Screening of crystals of space group R-3m for a given degree of spin polarisation near the Fermi level

Among 10 crystals of space group R-3m, one with a degree of spin polarisation near the Fermi level of 16.8 % (tolerance 2.0 %) is sought. Candidates are calculated one by one using PBEsol in SIESTA. The crystal structures were relaxed with PBE beforehand. The known mean atomic mass of each candidate is listed below.

```
candidate	mean atomic mass (u)
ZnNi4	60.03
Co3Pd3Sn2	91.68
HfCrC2	63.63
CoRh	80.92
KTiS2	37.77
Ni2PdPt	104.72
CoPd	82.68
TaNbMn2Ru4	98.50
Mn2CdFe4Ge	64.79
FePd	81.13
```

Among crystals of space group R-3m, a higher mean atomic mass has mostly gone with a higher degree of spin polarisation near the Fermi level in earlier results, and the search uses this to choose the next candidate.

CoRh is calculated first and gives 30.9 %. The value exceeds the target. Next is Mn2CdFe4Ge, which has a lower mean atomic mass (64.79 u). Result: 15.6 %. This crystal meets the target, and no further candidates need to be checked.